Among 16 crystals that contain nitrogen, I searched for a longitudinal speed of sound of 8.625 km/s within 0.300 km/s, running GFN1-xTB in tblite for one candidate at a time. Each candidate already has a calculated mean nearest-neighbour distance from earlier work. These are the values:

| candidate | structure | mean nearest-neighbour distance (Å) |
|---|---|---|
| Si2SnN4 | Imma | 1.846 |
| Si5PbN8 | I-4 | 1.790 |
| B5P4N | R3m | 1.859 |
| In6P5N | C222 | 2.465 |
| In6P5N | P31m | 2.454 |
| B6AsN5 | Cm | 1.612 |
| B4PN3 | Cm | 1.636 |
| HfSi4GeN8 | I-4 | 1.780 |
| V5CN4 | I4/m | 2.001 |
| ZrSi4GeN8 | I-4 | 1.780 |
| B2AsN | P-4m2 | 1.789 |
| Si5CN8 | I-4 | 1.674 |
| Ti4MoN3 | P6_3/mmc | 2.189 |
| Ti5CN4 | C2/m | 2.076 |
| AlGa5As5N | Pm | 2.338 |
| B2PN | Pmn2_1 | 1.691 |

Among crystals that contain nitrogen, a larger mean nearest-neighbour distance has mostly gone with a lower longitudinal speed of sound in earlier results, so the search uses that. Starting with Si5CN8, the longitudinal speed of sound comes out as 10.885 km/s. Too high. Moving to a larger mean nearest-neighbour distance, I ran Si2SnN4 (mean nearest-neighbour distance 1.846 Å) and got 8.682 km/s. That is close enough to 8.625 km/s to be within the tolerance, so this crystal is the one sought.